**Search of crystals that contain potassium for a set value of volume per atom**

Calculations with optB88-vdW in CP2K are used to find, among 12 crystals that contain potassium, one whose volume per atom is 36.140 Å³ within 1.000 Å³. Candidates are taken one at a time.

The search is guided by the mean atomic mass, known for all candidates and given below.

| candidate | mean atomic mass (u) |
|---|---|
| KInSe2 (P-4m2) | 78.0 |
| KNbO3 (Amm2) | 36.0 |
| KAg2PS4 (I-42m) | 51.8 |
| K2PtH4 (I4/mmm) | 39.6 |
| KLi3F4 (Pm-3m) | 17.0 |
| KBa (CsCl type) | 88.2 |
| K2NaInF6 (Fm-3m) | 33.0 |
| K3Sb (P6_3/mmc) | 59.8 |
| KYI2F2 (R3m) | 70.0 |
| KH (rock salt) | 20.1 |
| K2PdS2 (Immm) | 49.7 |
| KAgF4 (I4/mcm) | 37.2 |

Previous work on crystals that contain potassium shows that a higher mean atomic mass usually goes with a larger volume per atom. Within crystals that contain potassium, this serves as a guide when choosing which candidate to calculate. The first candidate is K2NaInF6, with a volume per atom of 15.875 Å³. The value is too low. A crystal with a higher mean atomic mass is taken next, KYI2F2 (70.0 u), and gives 27.702 Å³. Too low, so the search moves to a higher mean atomic mass. KInSe2, at 78.0 u, yields 35.589 Å³. This is the crystal sought, as its value is close enough to 36.140 Å³.